Searching crystals of two elements for a given density

This brief searches 8 crystals of two elements for one whose density is 6.24 g/cm³, to within 0.20 g/cm³. Each candidate is calculated in turn with PBEsol, using the unnamed plane-wave code. The candidates and their known values of the mean atomic mass are given below.

| candidate | structure | mean atomic mass (u) |
|---|---|---|
| MgB2 | P6/mmm | 15.31 |
| Mn2Sb | P4/nmm | 77.21 |
| MoSe | I4mm | 87.46 |
| TiSi2 | Cmmm | 34.68 |
| Hf2S | P6_3/mmc | 129.68 |
| BP | wurtzite | 20.89 |
| GaN | NiAs type | 41.87 |
| CoSn2 | I4/mcm | 98.78 |

For crystals of two elements, earlier results suggest that the mean atomic mass and the density tend to rise together. Candidates with a higher mean atomic mass are therefore expected to have a higher density.

The search begins with MoSe. Its density is 8.50 g/cm³. Since the value is too high, we turn to GaN, with a lower mean atomic mass of 41.87 u. The result is 7.23 g/cm³. The result lies above the target. The next candidate therefore has a lower mean atomic mass: BP, at 20.89 u, which gives 3.00 g/cm³. Next comes TiSi2, whose mean atomic mass of 34.68 u is closest to the linear estimate of 36.96 u. Its result is 4.03 g/cm³. No match was found. The expected mean atomic mass lies between 34.68 u and 41.87 u, based on the results collected and on the rule that steered the search. None of the candidates not yet tried falls inside this interval. The one that came closest was GaN, with 7.23 g/cm³.